## Target mean nearest-neighbour distance for Cu2O (Pn-3m): search over share of O replaced by Se

At which share of O replaced by Se does the mean nearest-neighbour distance of Cu2O (Pn-3m) come to 2.08 Å, within 0.02 Å? Calculations with r2SCAN+D4 in the unnamed code are used to answer this. Runs can be performed at 0, 25, 50, 75 and 100 %, and at no other setting.

Run 1 is made at 100 % and gives 2.23 Å. The first run used the extreme setting at one end of the available range, and its value was already too high. Only settings on one side of it could therefore bring the value down, and the next run used 75 %, which gave 2.07 Å. This meets the target within the tolerance. In total, two runs were needed.